We wanted to find the pressure at which the lattice parameter c of TlCu2Te2 (I4/mmm) came to 15.2457 Å, within 0.0200 Å, and answered this with PBE calculations in VASP. The available settings were 0, 1, 2 and 3 GPa, and no calculations were made between or beyond them.

The first run, at 2 GPa, gave 15.3730 Å. Given a value that was too high, and given that pressure usually shortens the lattice parameters, the search moved to 3 GPa. The calculation returned 15.2487 Å. With the result inside the tolerance around the target of 15.2457 Å, the search finished after two runs.